**Screening crystals of space group I4_1/amd that contain oxygen for a given refractive index**

This section searches 9 crystals of space group I4_1/amd that contain oxygen for a refractive index of 2.25, with a tolerance of 0.02. The refractive index of each candidate is computed in turn with the unnamed code at the r2SCAN level. Values of the minimum direct gap from earlier calculations are available for the candidates and are summarised below.

| candidate | minimum direct gap (eV) |
|---|---|
| ThGeO4 | 4.9 |
| LaAsO4 | 4.9 |
| HfO2 | 5.3 |
| TiO2 | 2.9 |
| HfSiO4 | 6.4 |
| SrCu2O2 | 2.1 |
| BSbO4 | 2.4 |
| ZrO2 | 4.7 |
| PaYO4 | 3.4 |

For crystals of space group I4_1/amd that contain oxygen, earlier results indicate that the refractive index is mostly lower when the minimum direct gap is larger. This rule guided the next choice.

Starting with SrCu2O2, the calculated refractive index is 2.36. Since the value is too high, the next candidate should have a larger minimum direct gap. TiO2 (2.9 eV) is chosen and gives 2.45. The rule of thumb fails for TiO2, whose result is further from the target. So the minimum direct gap is not the only relevant quantity. Because the result is too high, ZrO2 is calculated next, as its minimum direct gap of 4.7 eV is larger. It gives 2.03. From the last two results, a linear estimate gives roughly 3.8 eV for the minimum direct gap. The candidate left that comes nearest is PaYO4 (3.4 eV). It gives 2.24. The search ends here, as this crystal fits the target. In total, four runs were made.